I am searching 11 crystals that contain aluminium for a formation energy of -0.987 eV/atom, within 0.090 eV/atom, calculating one candidate at a time with r2SCAN in VASP 6.6.1. Listing the mean nearest-neighbour distance of each candidate, taken from calculations done before:

```
candidate    structure  mean nearest-neighbour distance (Å)
LaAl2As2         P-3m1                                2.629
Ca3Al            Fm-3m                                3.438
TaAlS4          I4_1md                                2.363
Ta3Nb3Al4         Amm2                                2.594
Al6AsN5           P31m                                1.936
Ti2TaAlW4       P4/mmm                                2.746
NbAlPb2O6         Pmm2                                2.032
Sc2AlGaO6           R3                                1.957
MgAlIn3CdS8        R3m                                2.496
AlInCu2O4         C2/m                                1.893
TaNb2Al7Co2         Cm                                2.634
```

From what I have seen before for crystals that contain aluminium, the mean nearest-neighbour distance and the formation energy tend to rise together. I pick candidates on that basis.

First run: AlInCu2O4, with a formation energy of -1.781 eV/atom. Below target. Next candidate: TaAlS4, mean nearest-neighbour distance 2.363 Å, which is larger. It gives -1.008 eV/atom. This is within tolerance, so the search ends here after two runs.